Choosing the pressure that gives NbWMoSi6 (Imm2) a wanted lattice parameter b

We look for the pressure at which NbWMoSi6 (Imm2) has a lattice parameter b of 7.8903 Å. A deviation of up to 0.0070 Å is accepted. The calculations use r2SCAN in GPAW 26.7.0. The available settings are limited to 0, 2, 4 and 8 GPa.

The first run is at 0 GPa. It gives 7.9443 Å. At this point the value is too high. The relevant fact is that pressure usually shortens the lattice parameters. This points to 4 GPa as the next setting. The run gives 7.9041 Å. The last step helped but did not go far enough. The next run, at 8 GPa, goes further. It gives 7.8673 Å. The search ends without a match. The target 7.8903 Å falls between the results of the neighbouring settings 4 GPa and 8 GPa. Neither lies within the tolerance. The best of the two is 4 GPa, at 7.9041 Å. Interpolating linearly, the target would be reached near 5.5 GPa.